The goal is an onset of strong absorption of 4.22 eV, within 0.06 eV, among 10 crystals that contain magnesium. The candidates are calculated one by one with PBEsol in VASP.

From previous calculations we already know the band gap of each candidate. These values are listed here.

```
candidate            band gap (eV)
Mg4GaInAg2S8 (Amm2)          1.839
MgBeGe2P4 (I-4)              1.063
MgBe3Ge4P8 (C2)              0.851
CaMg2PN (P4/mmm)             0.248
Mg2C3 (Pnnm)                 1.563
Mg2ZnAs2 (P3m1)              0.451
MgSn2SeS2 (I4/mmm)           0.314
Mg5ZnO6 (P-6m2)              2.575
MgPb2SeS2 (I4/mmm)           0.892
Mg2Ag4GeSnSe8 (C2)           0.291
```

For crystals that contain magnesium, earlier results suggest that the band gap and the onset of strong absorption mostly rise together, so those with a larger band gap tend to have a higher onset of strong absorption. This guides the choice.

The first candidate is CaMg2PN, and its onset of strong absorption comes out as 1.53 eV. Below target. The next choice is Mg4GaInAg2S8, with a larger band gap of 1.839 eV. Its result is 2.93 eV. Because the result is too low, we choose Mg5ZnO6 next, whose band gap of 2.575 eV is larger. Its value is 4.23 eV. The calculation for Mg5ZnO6 gives 4.23 eV, which meets the target of 4.22 eV. In total, three runs were needed.